Computational search for a given formation energy in crystals of space group P4/nmm

From a set of 9 crystals of space group P4/nmm, a crystal with a formation energy of −1.857 eV/atom, within 0.060 eV/atom, is to be found by successive PBE+U calculations with VASP. Known values of the mean atomic mass are given for all candidates in the following table.

```
candidate,mean atomic mass (u)
MnAg2GeO5,47.03
NaLaMnO4,40.12
KLaMnO4,42.42
LiLaMnO4,37.83
Mn2CdGeO5,41.66
CsRbMn2F8,40.02
Cd2FeGeO5,48.14
GdPt2P2,121.87
MnAg2SiO5,42.08
```

In previous results for crystals of space group P4/nmm, the mean atomic mass and the formation energy tend to rise together, so a higher mean atomic mass is taken to indicate a higher formation energy when candidates are selected.

The first candidate, NaLaMnO4, yields a formation energy of −2.583 eV/atom. As the result is too low, Cd2FeGeO5 is calculated next, its mean atomic mass of 48.14 u being higher. It yields −1.682 eV/atom. From a straight line through the two most recent results, a mean atomic mass of about 46.58 u is expected to meet the target. MnAg2GeO5 (47.03 u) comes closest among those left and gives −1.284 eV/atom. The result for MnAg2GeO5 moves away from the target, contrary to the rule of thumb, indicating that mean atomic mass alone does not determine the outcome. The search is continued. As the result is too high, Mn2CdGeO5 is calculated next, its mean atomic mass of 41.66 u being lower. It yields −1.885 eV/atom. With this value, the target of −1.857 eV/atom is reached, and this crystal was taken as the answer after four runs.